**MgAlGaO4 (R3m): finding the pressure that gives the wanted lattice parameter c**

The question here is which pressure gives MgAlGaO4 (R3m) a lattice parameter c of 25.1448 Å, within 0.0200 Å. I calculated it with r2SCAN in VASP. The only settings available for runs are 0, 3, 6 and 9 GPa.

I began with 0 GPa and got 25.3024 Å. The result so far is too high. Since pressure usually shortens the lattice parameters, I moved to 6 GPa, which gives 24.9954 Å.

The linear estimate from the last two points is about 3.1 GPa. I ran the closest available setting, 3 GPa, and got 25.1440 Å. This run meets the target. The answer is 3 GPa, giving 25.1440 Å.